The aim is a volume per atom of 23.05 Å³ for Ga8Se5S3 (P3m1), with a tolerance of 0.05 Å³. The required biaxial strain in the (0001) plane is located by a series of r2SCAN+D3(BJ) calculations in GPAW. The settings considered here are restricted to -1, 0, +1 and +2 %.

At 0 %, a value of 23.39 Å³ is obtained. It is known that stretching a crystal usually gives it more volume. With the current value too high, the calculation was therefore repeated at −1 %, which yielded 23.06 Å³. The result is therefore sufficiently close to the target of 23.05 Å³, and no further runs were needed.